## On the share of N replaced by C required for a given lattice parameter b of TaWN2 (Pmm2)

This section seeks the share of N replaced by C that brings the lattice parameter b of TaWN2 (Pmm2) to 8.7458 Å within 0.0010 Å, using a series of PBE calculations in the unnamed plane-wave code. The set of settings at which calculations were possible is limited to 0, 4.17, 8.33 and 16.67 %.

A first run is made at 8.33 %, giving 8.7551 Å.

Being too high, the first value calls for a second run, since the appropriate direction cannot be inferred from one result. At 16.67 %, the value is 8.7773 Å.

A straight line through the preceding two runs meets the target at approximately 4.8 %. Since 4.17 % is the nearest setting available, the calculation is made there, giving 8.7456 Å.

With this result inside the tolerance, the search is complete after three runs.